## A target volume per atom for Si2Ge3Sn (Imm2): search over the biaxial strain in the (001) plane

The volume per atom of Si2Ge3Sn (Imm2) is to be brought to 24.150 Å³, within 0.050 Å³. The required biaxial strain in the (001) plane is found by runs with GFN1-xTB, done in tblite. Runs are possible only at -2.4, -1.2, 0, +1.2 and +2.4 %.

At 0 %, a first value of 24.432 Å³ is obtained. The present value is too high. The side to search is set by a known relation: stretching a crystal usually gives it more volume. Accordingly -1.2 % is used. It yields 24.167 Å³. The tolerance is met, so no further runs are needed.